Question: at which share of Ge replaced by Sn does the lattice parameter b of Si3Ge3N8 (Cc) reach 14.097 Å, within 0.040 Å? I answer it with HSE06 calculations in the unnamed code. The settings available to me are 0, 33.3, 66.7, 83.3 and 100 %, and no others.

The first setting I try is 83.3 %. Result: 14.454 Å. Too high. With a single run I cannot tell the direction, so I make a second run at 66.7 %, which gives 14.296 Å. Taking the last two points as a straight line puts the target at roughly 46 %, so I go to 33.3 %, the nearest setting. It gives 14.096 Å. The result matches the target of 14.097 Å closely enough, so I end the search.